I wanted one of 10 point defects in crystals that contain gallium with a maximum gap near the Fermi level of 2.627 eV, within 0.080 eV. The candidates were calculated one by one with PBEsol in VASP.

From earlier calculations we already know the distance to the site's neighbours of every candidate:

| candidate | crystal structure | defect | mean distance to neighbours (Å) |
|---|---|---|---|
| ScAl2GaN4 | Pm | Hf-doped, +3% biaxial strain in the (010) plane, cell of 32 atoms | 2.06 |
| AlGaInP3 | P3m1 | Hg-doped, cell of 24 atoms | 2.50 |
| Ga2HgTe4 | I-4 | Ge-doped, cell of 35 atoms | 2.70 |
| ScGa2InO6 | P-3m1 | Cd-doped, cell of 30 atoms | 2.14 |
| Al7GaN8 | Cmmm | Cd-doped, cell of 32 atoms | 2.21 |
| Al5GaAs6 | Pmm2 | S-doped, cell of 24 atoms | 2.45 |
| GaP | wurtzite | 25% Cd | 2.52 |
| Al3GaIn2N6 | Cm | Zn-doped, cell of 36 atoms | 2.03 |
| GaAlN2 | P3m1 | S-doped, −2% biaxial strain in the (0001) plane, cell of 36 atoms | 2.23 |
| AlGaIn3P5 | R3m | 11.1% Pb | 2.65 |

For point defects in crystals that contain gallium, earlier results suggest that those with a larger distance to the site's neighbours mostly have a smaller maximum gap near the Fermi level. That helps narrow down which candidate to try.

AlGaIn3P5 with 11.1% Pb comes first, at 0.587 eV. The value falls short, so the search moves to a smaller distance to the site's neighbours. Hf-doped ScAl2GaN4, with 2.06 Å, comes out at 2.646 eV. This one meets the target of 2.627 eV, so the search ends here after two runs.